At which pressure does the lattice parameter a of SiPbTeC (R3m) reach 3.761 Å, within 0.004 Å? Calculations with r2SCAN+rVV10 in VASP can answer this. Runs were possible at a fixed set of settings only. These were 0, 1, 2 and 3 GPa.

We start at 0 GPa. The result is 3.815 Å. The current value is too high. Here the physics helps, since pressure usually shortens the lattice parameters. The next setting is therefore 2 GPa. It gives 3.762 Å. The target is reached, and the search ends after two runs.